## Searching crystals of three elements for a set mean nearest-neighbour distance

Which of 11 crystals of three elements had a mean nearest-neighbour distance of 2.7609 Å, within 0.0300 Å? We calculated one candidate after another with PBE+D3 in CP2K 2026.2.

For guidance, the mean atomic mass was already available for every candidate, as listed.

<table>
<tr><th>candidate</th><th>structure</th><th>mean atomic mass (u)</th></tr>
<tr><td>InCuTe2</td><td>I-42d</td><td>108.39</td></tr>
<tr><td>GaIn3As4</td><td>P-43m</td><td>89.23</td></tr>
<tr><td>Zn4P2S</td><td>P4/mmm</td><td>50.79</td></tr>
<tr><td>InBAs2</td><td>P3m1</td><td>68.87</td></tr>
<tr><td>AlGa3O6</td><td>Cm</td><td>33.21</td></tr>
<tr><td>AlGa3O6</td><td>R3</td><td>33.21</td></tr>
<tr><td>Li2InAs</td><td>P4/mmm</td><td>50.91</td></tr>
<tr><td>ZnIn2Te4</td><td>I-4</td><td>115.06</td></tr>
<tr><td>GaIn3Sb4</td><td>P-43m</td><td>112.65</td></tr>
<tr><td>BaLiBi</td><td>P-62m</td><td>117.75</td></tr>
<tr><td>GaInS2</td><td>P6_3mc</td><td>62.17</td></tr>
</table>

Earlier results for crystals of three elements showed that those with a higher mean atomic mass mostly had a larger mean nearest-neighbour distance, and this guided the choice.

We started with GaInS2, which gave 2.4502 Å. Too low: the next choice was GaIn3As4, whose mean atomic mass was higher at 89.23 u. The result was 2.5703 Å. The value fell short of the target, so we moved to a higher mean atomic mass and took InCuTe2 (108.39 u), which gave 2.6488 Å. This was too low, so the next candidate had a higher mean atomic mass: BaLiBi, at 117.75 u. It gave 3.3295 Å. A linear estimate from the last two results gave a mean atomic mass of about 109.93 u. The closest remaining candidate was GaIn3Sb4 (112.65 u), which gave 2.7654 Å. This was the crystal being looked for, and the search ended there.